# Finding the biaxial strain in the (001) plane that gives Y3ZnTlP4 (P-43m) a chosen mean nearest-neighbour distance

Calculations in the unnamed plane-wave code with PBE are used here. They should find the biaxial strain in the (001) plane at which Y3ZnTlP4 (P-43m) reaches a mean nearest-neighbour distance of 2.644 Å, within 0.001 Å. The choice of settings is fixed. Calculations can be done at -1.6, -0.8, 0, +0.8 and +1.6 %, and at no other values.

The first run, at 0 %, gives 2.640 Å.

We know that stretching a crystal usually moves its atoms apart. The current value is too low. This points to +0.8 % as the next setting. The result is 2.644 Å. Close enough. The target of 2.644 Å is reached, and the search ends after two runs.